# Finding a target minimum direct gap among crystals that contain indium

Finding which of the 15 crystals that contain indium has a minimum direct gap of 1.02 eV, within 0.05 eV, meant calculating the candidates one after the other, which I did with HSE06@PBE in GPAW. The geometries come from an earlier relaxation with PBE+D3(BJ), not from these calculations. The table below lists the mean atomic mass of each candidate, which was already known.

```
candidate,structure,mean atomic mass (u)
In2B4P3N3,Amm2,33.99
In2NCl,Pmn2_1,69.77
In6TeSe2S3,Cm,89.22
AlGa2InS6,Cm,47.36
InBr3,C2/m,88.63
Ga3In5Se6S2,P3m1,82.58
InB5Sb3N3,C2,48.01
LiInPCl,R3m,47.05
Ga6In6TeSe9S2,P31m,83.74
InBi2SbTe4S2,Pm,122.91
Ga7InTe8,P3m1,101.48
GaIn3Te4,P3m1,115.57
GaIn5Se6,Cm,93.14
Ga2In2SeS3,P3m1,68.03
GaIn3S4,Cm,67.80
```

Among crystals that contain indium, a higher mean atomic mass has mostly gone with a smaller minimum direct gap in earlier results, which helped decide which candidate to try.

To begin with I took Ga3In5Se6S2, which gave 1.16 eV.

To bring the value down, the next candidate needed a higher mean atomic mass, so I took InBr3 (88.63 u), which gave 3.57 eV.

Contrary to the rule of thumb, InBr3 took the value further from the target, which shows that the mean atomic mass does not decide everything. The search went on nonetheless. To bring the value down, the next candidate needed a higher mean atomic mass, so I took InBi2SbTe4S2 (122.91 u), which gave 0.85 eV.

On a straight line through the previous two points the target falls at a mean atomic mass of about 120.77 u. Taking the nearest candidate left, GaIn3Te4 (115.57 u), gave 0.70 eV.

Against expectation, the value for GaIn3Te4 drifted away from the target, a sign that the mean atomic mass is not all that matters. I went on searching. Being too low, the result pointed to a crystal with a lower mean atomic mass. That was GaIn5Se6, at 93.14 u, with a result of 0.90 eV.

To bring the value up, the next candidate needed a lower mean atomic mass, so I took In6TeSe2S3 (89.22 u), which gave 0.99 eV.

That makes this crystal the one being looked for, and the search stops here.